Screening crystals that contain zinc for a target maximum zone-centre phonon frequency without LO shift

Among 12 crystals that contain zinc, one with a maximum zone-centre phonon frequency without LO shift of 175 cm⁻¹, within 10 cm⁻¹, is sought. The maximum zone-centre phonon frequency without LO shift is obtained with PBEsol in SIESTA, one candidate per run.

Earlier calculations give the volume per atom for every candidate, as shown in the following table.

| candidate | volume per atom (Å³) |
|---|---|
| MgZn4SeS4 (R3m) | 21.03 |
| HgZnTe2 (P3m1) | 31.87 |
| LiZnSb (P6_3mc) | 19.84 |
| CsZn2Al2 (I4/mmm) | 23.81 |
| KZn2Al2 (I4/mmm) | 21.33 |
| MgZnNF (P-6m2) | 11.92 |
| ZnCdO2 (P3m1) | 13.92 |
| ZnCu2P2 (I4/mmm) | 14.15 |
| Sc2ZnPb (P4/mmm) | 20.65 |
| TaZn2SbAs4 (Pmm2) | 24.86 |
| ZnAu3 (R-3m) | 16.47 |
| ZnPbSe2 (P6_3mc) | 29.68 |

The candidates are crystals that contain zinc. For such crystals that contain zinc, earlier results link a larger volume per atom with a lower maximum zone-centre phonon frequency without LO shift in most cases. The choice relies on this link.

MgZnNF is calculated first and gives 445 cm⁻¹. The value exceeds the target, so the search moves to a larger volume per atom. TaZn2SbAs4, at 24.86 Å³, gives 270 cm⁻¹. Since the value is above the target, a crystal with a larger volume per atom is chosen next. This is ZnPbSe2 (29.68 Å³), which gives 213 cm⁻¹. The result is too high, so the next candidate has a larger volume per atom: HgZnTe2, at 31.87 Å³. It gives 181 cm⁻¹. The value falls inside the tolerance. This is the crystal the search was for.